Using PBEsol as run in the unnamed plane-wave code, calculations are performed for Mg2Ge (antifluorite) at several values of the biaxial strain in the plane normal to [001] until its pressure lies within 0.2 GPa of 2.2 GPa. The calculations are possible at the settings -3, -2.5, -2, -1.5, -1, -0.5, +0.5, +1, +1.5, +2, +2.5 and +3 % and at no others.

The search begins at -1 %, where the result is 0.9 GPa. Stretching a crystal lowers the pressure in it, as is known from physics. With the current value too low, this fixes the side on which the next setting lies, and -2 % was therefore run. Its result was 1.8 GPa. Drawing a straight line through the last two runs places the target near -2.44 %. The closest setting that can be used is -2.5 %, and there the result is 2.3 GPa. The value now agrees with the target of 2.2 GPa within the tolerance, and the search is complete after three runs.